The question here is at which strain along a shortest lattice vector under uniaxial stress the band gap of SnO (single layer) reaches 2.93 eV, to within 0.01 eV. We answer it with PBEsol calculations in Quantum ESPRESSO 7.5. We can run calculations at 0, +1, +2 and +4 % and at no other settings.

At 0 %, the first value obtained is 2.98 eV. The first run used the setting at one end of the range, and its value came out too high. That leaves only the settings on one side, so +1 % is tried next. It gives 2.97 eV.

The linear estimate based on the last two results is about +5.0 %, so the next run is at +4 %, the nearest available setting. It gives 2.87 eV. A linear estimate from the last two runs gives about +2.2 %. The nearest setting we can use is +2 %, and it yields 2.94 eV. That is within the tolerance, and the search is complete.